Using GFN1-xTB in tblite 0.8.0, we look for the strain along [110] under uniaxial stress at which AlAs (zinc blende) reaches a mean nearest-neighbour distance of 2.3994 Å, allowing 0.0008 Å either way. The available settings are -3, -1.5, 0, +1.5 and +3 %, and no others can be run.

Starting at 0 %, we get 2.4159 Å.

We know that stretching a crystal usually moves its atoms apart. With the current value too high, that points toward -3 %, which comes out at 2.3996 Å.

With 2.3996 Å at -3 %, we are within range of 2.3994 Å. The search needed two runs.